## Biaxial strain in the (0001) plane as a handle on the volume per atom of MgNi2Te3 (P6_322)

So, for MgNi2Te3 (P6_322), we're looking for the biaxial strain in the (0001) plane where the volume per atom comes out at 20.188 Å³, within 0.030 Å³. Each run is a PBEsol calculation in VASP. Before guessing, remember that the setting can only be -1.6, -0.8, 0, +0.8 and +1.6 %, because those are the runs we are able to do.

First we try 0 %, which gives 20.138 Å³. We are too low at this point. The physics helps here: stretching a crystal usually gives it more volume. So we move to +1.6 %, and that gives 20.418 Å³. Since 0 % and +1.6 % fall on opposite sides of the target, +0.8 %, which sits between them, is next. It gives 20.272 Å³. Between 0 % and +0.8 % the result crosses 20.188 Å³, but those are neighbouring settings and neither lands within the tolerance. We stop here. The best we have is 0 %, giving 20.138 Å³, and a linear estimate puts the crossing at about +0.30 %.